This search looks for the biaxial strain in the (110) plane that brings the density of Cs2SiCl2F4 (I4/mmm) to 3.547 g/cm³ within 0.004 g/cm³, using UPET with PET-MAD-S 1.6. You can choose from -1, -0.5, 0, +0.5 and +1 %. Other settings cannot be run.

At 0 %, the first calculation comes out at 3.573 g/cm³. So far the value is too high, and stretching a crystal usually lowers its density. That points to +1 % as the next setting, and it gives 3.538 g/cm³. With the target bracketed by 0 % and +1 %, we pick +0.5 % from the range between them and obtain 3.558 g/cm³. This search finishes without a setting inside the tolerance. The target of 3.547 g/cm³ sits between the results of the neighbouring settings +0.5 % and +1 %. The better of the two is +1 %, giving 3.538 g/cm³, and a straight line between them meets the target at roughly +0.77 %.